# Screening of crystals of space group Pm-3m that contain oxygen for a chosen lattice parameter a

One at a time, 12 crystals of space group Pm-3m that contain oxygen are calculated with SevenNet-0 in SevenNet until one gives a lattice parameter a of 4.836 Å within 0.030 Å.

Known values of mean atomic mass for all candidates are given in the following table.

\begin{tabular}{lr}
\hline
candidate & mean atomic mass (u) \\
\hline
Eu3InO & 117.34 \\
Ba3InO & 108.56 \\
Mg3NiO4 & 24.45 \\
Sr3MgO4 & 43.90 \\
Sr3PbO4 & 66.76 \\
Ba3GeO & 100.12 \\
Ca3PbO & 68.69 \\
Ba3SnO & 109.34 \\
Sr3InO & 78.74 \\
Eu3GaO & 108.32 \\
Ca3SnO & 50.99 \\
Na3IO & 42.37 \\
\hline
\end{tabular}

Earlier results for crystals of space group Pm-3m that contain oxygen indicate that those with a higher mean atomic mass mostly have a larger lattice parameter a, which is used to guide the search.

1. For Ca3PbO, the first candidate, the calculated lattice parameter a is 4.883 Å.
2. A lower mean atomic mass is needed, and Sr3PbO4 (66.76 u) is calculated next, returning 5.226 Å.
3. For Sr3PbO4, the value departs from the target despite the guidance from mean atomic mass. Other factors evidently matter, and the search goes on. Next is Na3IO, whose mean atomic mass of 42.37 u is lower. Its result is 4.730 Å.
4. Linear estimation from the latest pair suggests a mean atomic mass near 47.58 u, so Ca3SnO (50.99 u) is next, yielding 4.842 Å.

This crystal is the one sought, and the search ends after four runs.